## Matching a set in-plane stress for AlPt3 (Cu3Au type) by varying the biaxial strain in the (110) plane

At which biaxial strain in the (110) plane does the in-plane stress of AlPt3 (Cu3Au type) come to -3.632 GPa, within 0.600 GPa? Calculations with vdW-DF3-opt2, run in Quantum ESPRESSO 7.5, are used to find out. The settings open to calculation are limited to -1.6, -0.8, +0.8 and +1.6 %.

A first run at +1.6 % yields 6.067 GPa.

At this stage the result is too high. It is known that more stretching needs more tensile stress, so the search moved to +0.8 %, which gave 3.129 GPa.

A linear estimate from the last two runs puts the target at roughly -1.04 %. The closest setting available is -0.8 %, and it gives -3.229 GPa.

As this is within the tolerance around the target, the search ends.